**A crystal among crystals of space group P-43m that contain tellurium with the target shear modulus**

My goal was to find, among 12 crystals of space group P-43m that contain tellurium, one whose shear modulus comes to 16.76 GPa within 2.00 GPa. I ran PBEsol calculations in VASP for one candidate at a time. Here is the mean nearest-neighbour distance for each candidate, taken from earlier calculations:

| candidate | mean nearest-neighbour distance (Å) |
|---|---|
| Mg4TeSe3 | 2.61 |
| Zn4Te3Se | 2.54 |
| Li2Zn3Te4 | 2.66 |
| Be4Te3Se | 2.33 |
| Be4Te3O | 2.03 |
| Na2Zn3Te4 | 2.77 |
| Be4Te3S | 2.26 |
| MgBe3Te4 | 2.50 |
| Na2Cd3Te4 | 2.89 |
| BeHg3Te4 | 2.60 |
| RbK3Na4Te4 | 3.35 |
| Hg4Te3Se | 2.74 |

The choice was guided by earlier results on crystals of space group P-43m that contain tellurium: those with a larger mean nearest-neighbour distance mostly have a lower shear modulus.

The first candidate was Be4Te3S. Its shear modulus is 45.12 GPa. Too high. Next I took Na2Cd3Te4, whose mean nearest-neighbour distance is larger (2.89 Å), and got 8.33 GPa. Following a straight line through the last two results, the target lies at a mean nearest-neighbour distance of about 2.75 Å. The nearest crystal left is Hg4Te3Se (2.74 Å), and its result was 13.61 GPa. A linear estimate from the two latest results gives a mean nearest-neighbour distance near 2.65 Å. I picked Li2Zn3Te4, whose mean nearest-neighbour distance of 2.66 Å is closest, and found 17.66 GPa. That makes this the crystal I was after, matching 16.76 GPa closely enough.